For AlGaCu2O4 (P-3m1), the biaxial strain in the (0001) plane is varied until the calculated volume per atom equals 11.17 Å³ within 0.03 Å³. All runs use PBE in the unnamed code. Only the following settings can be evaluated: 0, +1, +2 and +3 %.

An initial run is made at 0 % and gives 10.80 Å³. With the result too low, the next setting is chosen on the side indicated by physics: stretching a crystal usually gives it more volume. The run at +2 % returns 11.16 Å³. This satisfies the tolerance, and the search is concluded.